## Tuning the formation energy of Rb2SnCl6 (Fm-3m) by share of Cl replaced by Br

The aim is to find the share of Cl replaced by Br at which Rb2SnCl6 (Fm-3m) has a formation energy of -1.4891 eV/atom, within 0.0100 eV/atom. Method: PBE in the unnamed plane-wave code. Calculations can be done at 0, 16.7, 50, 83.3 and 100 % and at no other setting.

At 50 % the result is -1.4158 eV/atom. That is too high, and one run does not show which way to go. A second run at 100 % gives -1.3074 eV/atom. The last two results, joined by a straight line, hit the target at about 16 %. A run at 16.7 %, the nearest setting, gives -1.4920 eV/atom. Close enough to the target. Search finished after three runs.